### The in-plane stress of PbZrO3 (Amm2) as a function of biaxial strain in the (001) plane

The task is to find the biaxial strain in the (001) plane at which PbZrO3 (Amm2) has an in-plane stress of 1.674 GPa, to within 0.300 GPa. The calculations use CHGNet 0.3.0+D3(BJ) in the chgnet package. The choice of settings is limited to -1.6, -0.8, +0.8 and +1.6 %.

The first run, at −0.8 %, gives −1.491 GPa. It is known that more stretching needs more tensile stress. The value so far is too low, so the next run uses +0.8 %, with a result of 1.495 GPa. This falls within the tolerance. The search is complete after two runs.